# Screening of crystals that contain gallium for a target band gap

Question: which of 11 crystals that contain gallium has a band gap of 2.270 eV, within 0.100 eV? The band gap is calculated with PBE0@PBE in GPAW 26.7.0, one candidate at a time. All structures had been relaxed with PBEsol before these calculations. The mean atomic mass of each candidate is already known:

```
candidate             mean atomic mass (u)
ZnAlGa3CdO8 (R3m)                       39
GaInO3 (R-3)                            47
BaAlGaCl2O3 (P-62c)                     44
Al3GaO6 (R3)                            25
GaAgTe2 (I-42d)                        108
AlGa4InAs6 (Cm)                         73
Ga3As2P (P6_3mc)                        65
AlGaAsP (P-4m2)                         51
LaYGa2O6 (P4/mmm)                       46
GaAlN2 (Pna2_1)                         31
AlGaAsP (I2_12_12_1)                    51
```

Among crystals that contain gallium, a higher mean atomic mass mostly goes with a smaller band gap, according to earlier results. The choice of the next candidate follows this trend. First, GaInO3 is calculated, giving 4.091 eV. Too high. Moving to a higher mean atomic mass, AlGa4InAs6 (73 u) is calculated next and gives 1.910 eV. Linear estimate from the last two points: target at a mean atomic mass of about 69 u. Closest remaining candidate: Ga3As2P, at 65 u. Result: 2.229 eV. This is within the tolerance of the target, so this crystal is the one sought.